## Finding a crystal with a given density of states near the Fermi level among crystals that contain lanthanum

The aim is to find, among 9 crystals that contain lanthanum, one with a density of states near the Fermi level of 0.92 states/eV per atom, within a tolerance of 0.03 states/eV per atom. The calculations use PBE in CP2K 2026.2 and are done one candidate at a time. Before these calculations, all structures had been relaxed with PBEsol. Each candidate's mean atomic mass is known in advance and appears in the table below.

| candidate | structure | mean atomic mass (u) |
|---|---|---|
| LaGaIn | P-6m2 | 107.82 |
| LaFePO | P4/nmm | 60.43 |
| LaMnO3 | cubic perovskite | 48.37 |
| La6InCdC2 | P4/mmm | 108.47 |
| La2TiMnS6 | Fm-3m | 57.30 |
| LaMgGa | P-6m2 | 77.65 |
| La2ZrNiO6 | P4/mmm | 52.37 |
| La2TiNiO6 | P4/mmm | 48.04 |
| La2HfNiO6 | P4/mmm | 61.10 |

In earlier results for crystals that contain lanthanum, the density of states near the Fermi level was mostly higher when the mean atomic mass was higher. The next candidate is chosen with this in mind. For the first candidate, La2TiMnS6, the density of states near the Fermi level comes out as 0.35 states/eV per atom. The value lies below the target. The next candidate, LaGaIn, has a higher mean atomic mass of 107.82 u and yields 0.52 states/eV per atom. Too low. Moving to a higher mean atomic mass, the search takes La6InCdC2, at 108.47 u, which returns 0.92 states/eV per atom. This crystal meets the target of 0.92 states/eV per atom, and the search stops after three runs.